At which biaxial strain in the (0001) plane does the density of Ru6SiGe2 (P-6) come to 9.984 g/cm³, within 0.010 g/cm³? I tried to answer this with PW91 calculations in Quantum ESPRESSO. Only the following settings could be computed: -1, -0.5, 0, +0.5 and +1 %.

At 0 %, the result is 10.046 g/cm³.

So far the value was too high. It is well established that stretching a crystal usually lowers its density, so the next setting to try was +0.5 %, and it gave 9.991 g/cm³. This is within the tolerance, so the search is over.